This section determines the pressure at which BN (wurtzite) has a lattice parameter a of 2.534 Å, within 0.001 Å, using PBEsol in Quantum ESPRESSO 7.5. For this search, the permitted settings are 0, 3, 6 and 9 GPa and no others.

At 0 GPa, the first run gives 2.542 Å. So far the value is too high. Since pressure usually shortens the lattice parameters, the next setting lies on the side that corrects this, and 3 GPa gives 2.536 Å.

Right direction, not far enough. Going further, to 6 GPa, gives 2.529 Å. The search ends without a match. Between 3 GPa and 6 GPa, which are neighbours among the available settings, the target of 2.534 Å is bracketed, yet both results miss the tolerance. The nearer one belongs to 3 GPa (2.536 Å), and linear interpolation puts the target at about 3.9 GPa.